This memo reports a search among 9 crystals of four elements for one with a longitudinal speed of sound of 2.563 km/s, to within 0.200 km/s. Candidates are calculated one after another with SevenNet-0 using SevenNet 0.13.0. Below are the candidates with their mean nearest-neighbour distance, obtained in earlier calculations.

```
candidate           mean nearest-neighbour distance (Å)
Cs2LiLaI6 (Fm-3m)                                 3.276
Fe3Co4Ni4Pt (Pmm2)                                2.481
ZrHfVO6 (P3m1)                                    2.114
Al5Ni3CuIr (P4mm)                                 2.515
Al2Ga3InN6 (P3m1)                                 1.951
Rb4Ni3Pd3S8 (C2)                                  2.520
Ba2TiPbO6 (P4mm)                                  2.165
AlGaInAs3 (P3m1)                                  2.511
HfRuSn2O6 (C2/m)                                  2.090
```

Among crystals of four elements, a larger mean nearest-neighbour distance has mostly gone with a lower longitudinal speed of sound in earlier results, and the search uses this as a guide.

Starting with Ba2TiPbO6 gives a longitudinal speed of sound of 5.121 km/s.

Next, Rb4Ni3Pd3S8, picked for its larger mean nearest-neighbour distance of 2.520 Å because the last value was too high. It returns 2.694 km/s.

That matches the target of 2.563 km/s, and the search ends after two runs.